We want a change in volume per atom of -9.4 % for Si2GeO6 (C222), within 0.3 %. The setting to change is the pressure. All runs are r2SCAN calculations in VASP 6.6.1. The available settings are 3, 6, 9 and 12 GPa. Runs at any other setting are not possible.

Our first calculation is at 9 GPa. It yields -6.8 %. This lies above the target. A second run at 3 GPa shows the direction. It gives -2.3 %. By a straight line through the last two runs, the target lies near 12.5 GPa. The nearest setting is 12 GPa. It yields -9.2 %. This is close enough to -9.4 %. The search ends after three runs.